To find the biaxial strain in the (001) plane for which the in-plane stress of LaFe4P12 (Im-3) is −4.05 GPa (within 0.40 GPa), I ran a series of MACE-MPA-0 calculations in MACE 0.3.16. Only -1, -0.5, +0.5 and +1 % can be used as settings.

At −0.5 %, the first calculation yields −2.02 GPa. The value so far is too high. Since more stretching needs more tensile stress, I moved to −1 %, which gave −4.14 GPa.

This is within the tolerance of the target, so I stopped the search here. An interpolation between the runs places exactly −4.05 GPa at about −0.979 %.